**Locating a chosen ionisation energy among films that contain gallium**

Which of 12 films that contain gallium has an ionisation energy of 5.18 eV, within 0.03 eV? To find out, the ionisation energy is calculated with PBE in VASP for one candidate at a time.

As a starting point, the mean nearest-neighbour distance of each candidate is taken from earlier calculations and shown in the table.

```
candidate         crystal structure    film  mean nearest-neighbour distance (Å)
Al2GaAs2N(100)                 Imm2   5.7 Å                                2.085
GaP(11-20)                 wurtzite   9.7 Å                                2.354
Ga5Sb4As(100)                 I-4m2   4.3 Å                                2.591
Al2GaP3(11-20)                 P3m1   3.9 Å                                2.301
GaInAsN(11-20)                 P3m1   3.8 Å                                2.051
Ga2AsP(100)                    C2/m  19.7 Å                                2.391
Li2AlGaO4(010)                 C2/m   4.3 Å                                1.877
GaAlSb2(010)                     Cm   8.8 Å                                2.683
GaInN2(100)                  Pmn2_1   6.8 Å                                1.958
Al3Ga2As2P3(100)               Imm2   5.9 Å                                2.383
Al2Ga2PN3(11-20)               P3m1   5.0 Å                                1.928
AlGa3As2P2(010)                  Cm   8.0 Å                                2.387
```

Earlier results for films that contain gallium show that those with a larger mean nearest-neighbour distance mostly have a lower ionisation energy. This trend guides the choice of candidates.

1. We begin with Li2AlGaO4(010), which gives 5.34 eV.
2. Since the value exceeds the target, the search moves to GaInN2(100), whose mean nearest-neighbour distance of 1.958 Å is larger. Its result is 5.50 eV.
3. The step to GaInN2(100) did not bring the value closer to the target, despite the rule of thumb. Evidently the mean nearest-neighbour distance is not the only factor, and the search proceeds. Being too high, the value points to a larger mean nearest-neighbour distance. Accordingly, Al2GaAs2N(100) (2.085 Å) is calculated next, giving 5.19 eV.

That matches the target of 5.18 eV within the tolerance, so this is the crystal that was looked for.